Which pressure gives GaGe2SbTe5 (P3m1) a change in volume per atom of −6.189 %, within 0.300 %? Calculations with rev-vdW-DF2, carried out in VASP, settle this. No settings other than 1, 2, 3 and 4 GPa can be run.

The first setting tried is 1 GPa. It gives −2.322 %. The first run used an extreme setting, and its value was too high. Only settings on one side therefore remain. The next run uses 3 GPa. It gives −5.999 %. The target of −6.189 % is thus met within the tolerance. The search ends after two runs.